To locate the shear strain between [110] and [001] that brings the minimum direct gap of MgSe (rock salt) to 2.289 eV (tolerance 0.010 eV), we carried out a series of LDA calculations with Elk. The structures entering these calculations had been optimized with PBEsol. Calculations are available only at the following settings: 0, +1.8, +3.6 and +5.4 %.

The first run, at 0 %, gives 2.384 eV. A value above the target at the limiting setting restricted the search to the settings on the opposite side. Accordingly, +1.8 % was chosen for the second run, and it gave 2.293 eV. The result is within the tolerance, so no further runs were required.